At what biaxial strain in the (0001) plane does the minimum direct gap of MgMoN2 (P6_3/mmc) come to 1.838 eV, within 0.020 eV? This is settled by calculations with GLLB-SC in GPAW. The geometries come from an earlier relaxation with PBEsol. Runs could be performed at -2, -1, 0, +1 and +2 % and at no other settings.

Starting at 0 %, the result is 2.040 eV. This is too high, and a single run does not show which way to go, so a second run is made at +2 %. It gives 1.840 eV. This falls within the tolerance, which concludes the search.